We search 8 films with (11-20) faces for one with an ionisation energy of 1.8 eV, within 0.1 eV, and calculate each candidate in turn with PBE+D3(BJ) in GPAW. We take the structures from an earlier relaxation with LDA.

The table below lists the band gap of each candidate from earlier calculations.

<table>
<tr><th>candidate</th><th>crystal structure</th><th>film</th><th>band gap (eV)</th></tr>
<tr><td>SrAgAs(11-20)</td><td>P6_3/mmc</td><td>8.9 Å</td><td>0.3</td></tr>
<tr><td>GaInAsP(11-20)</td><td>R3m</td><td>8.1 Å</td><td>1.2</td></tr>
<tr><td>GaAlP2(11-20)</td><td>P3m1</td><td>7.6 Å</td><td>1.9</td></tr>
<tr><td>SiGeSn2(11-20)</td><td>R3m</td><td>4.2 Å, H-capped</td><td>1.8</td></tr>
<tr><td>RbLiO(11-20)</td><td>P6_3/mmc</td><td>3.4 Å</td><td>0.7</td></tr>
<tr><td>GaInBiAs(11-20)</td><td>P3m1</td><td>8.7 Å</td><td>0.8</td></tr>
<tr><td>AlInAsP(11-20)</td><td>R3m</td><td>8.1 Å</td><td>1.3</td></tr>
<tr><td>ZnCdSe2(11-20)</td><td>R3m</td><td>8.1 Å</td><td>1.7</td></tr>
</table>

Earlier results for films with (11-20) faces suggest a rule of thumb. If the band gap is larger, the ionisation energy is mostly higher as well, and this steers the search.

1. We begin with ZnCdSe2(11-20) and obtain an ionisation energy of 5.7 eV.
2. Since the value is too high, we try RbLiO(11-20), which has a smaller band gap (0.7 eV). It gives 1.8 eV.

This crystal meets the target of 1.8 eV, so the search ends after two runs.